Tuning the product of resistivity and mean free path of MoC (WC type) by varying the pressure

To find the pressure at which MoC (WC type) has a product of resistivity and mean free path of 16.399 ×10⁻¹⁶ Ω m² (within 0.020 ×10⁻¹⁶ Ω m²), I ran PBE calculations in Quantum ESPRESSO. We can run the calculations at 0, 3, 6, 9 and 12 GPa and at no other setting.

I started at 12 GPa, which gives 16.189 ×10⁻¹⁶ Ω m². The first result, taken at the outermost setting, was under the target. The search can only move one way from there, so 6 GPa followed, giving 16.402 ×10⁻¹⁶ Ω m².

The value is acceptably close to 16.399 ×10⁻¹⁶ Ω m², so no further runs are needed. Between the calculated points, 16.399 ×10⁻¹⁶ Ω m² would be hit at about 6.08 GPa.